To find the biaxial strain in the (001) plane that brings the volume per atom of K2HBrO (P2_1/m) to 23.137 Å³ (within 0.020 Å³), a series of r2SCAN calculations was run in VASP. Only the following settings can be checked: -0.5, 0, +0.5 and +1 %.

A first calculation at 0 % returns 22.879 Å³.

So far the value is too low, and stretching a crystal usually gives it more volume. On that basis +0.5 % is next. Outcome: 23.006 Å³.

From the last two points, a linear estimate places the target at about +1.02 %. The run at +1 %, the closest setting, returns 23.136 Å³.

That is within tolerance of the target, so the search stops here.